We look for the strain along [100] under uniaxial stress at which the transverse strain of Sr2PbO4 (Pbam) reaches −0.41 % within 0.04 %, and answer this with PET-OMat-S calculations in UPET. Only the settings -1.5, -0.75, +0.75 and +1.5 % are open to calculation.

A first calculation at −1.5 % gives 0.45 %.

So far the result is too high, and a crystal that is stretched in one direction usually shrinks across it. The search therefore continues with +0.75 % and obtains −0.22 %.

The last two runs, joined by a straight line, point to about +1.39 %. At +1.5 %, the nearest available setting, the result is −0.43 %.

The result meets the target within the tolerance, and the search stops after three runs.

For reference, the table below collects every run from the preceding paragraphs in chronological order.

```
strain (%)  transverse strain (%)
−1.5                         0.45
0.75                        −0.22
1.5                         −0.43
```